### Search among crystals that contain antimony for a set minimum direct gap

Target: a minimum direct gap of 1.397 eV, within 0.100 eV, for one of 11 crystals that contain antimony. Calculations are done one at a time with PBE in CP2K. All calculations start from structures relaxed with PBE+D3(BJ).

Already available for all candidates is the mean atomic mass:

| candidate | structure | mean atomic mass (u) |
|---|---|---|
| ScSbTeSe2 | R3m | 90.45 |
| TaSbF8 | Cmmm | 45.47 |
| NaNbSb2O6 | P4mm | 45.54 |
| TaSbCl8 | Cmmm | 58.63 |
| Sb2AsPS6 | Cm | 54.18 |
| Bi3Sb3Te4Se2 | P3m1 | 138.38 |
| TaSbF8 | C2/m | 45.47 |
| ZrSb2H2O6 | P-3m1 | 39.34 |
| Sb3AsTe4Se2 | Pm | 110.85 |
| BiSb3Te4Se2 | Pm | 124.26 |
| HfSb2H2O6 | P-3m1 | 47.27 |

Choice of candidate uses a trend from earlier results: among crystals that contain antimony, those with a higher mean atomic mass mostly have a smaller minimum direct gap. Beginning with TaSbCl8 gives 1.213 eV. The result is below target. Next comes Sb2AsPS6, whose mean atomic mass is lower at 54.18 u, and it gives 1.464 eV. Close enough to 1.397 eV, so this crystal is the answer. Stopped after two runs.